Which of 13 crystals that contain niobium has a minimum direct gap of 2.9 eV, within 0.1 eV? I calculated the minimum direct gap for one candidate at a time, using LDA (VWN) in FLEUR MaX-R8.1. Before these calculations, the structures were relaxed with PBEsol, a different method.

Below is the mean atomic mass of each candidate, which is already known.

```
candidate     structure  mean atomic mass (u)
NaNbO3             Amm2                    33
Ba2ScNbO6          Pmm2                    51
NaNbO3              R3m                    33
LiNbO2         P6_3/mmc                    33
KNbO3               R3m                    36
Li2NbBiO6           R-3                    41
TaNbN2             Imm2                    75
ScNbO4            P-4m2                    34
NbCoSn     half-Heusler                    90
YNbO4             P-4m2                    41
NbCu3S4           P-43m                    51
LaNbO4            P-4m2                    49
LuNbO4            P-4m2                    55
```

In earlier results for crystals that contain niobium, the minimum direct gap was mostly smaller where the mean atomic mass was higher. I took this as the guide for the search.

The search begins with Ba2ScNbO6, whose minimum direct gap is 1.3 eV. Too low. I moved to a lower mean atomic mass with NaNbO3 (Amm2) (33 u), which gives 2.9 eV. This is the crystal in question. The search is finished after two runs.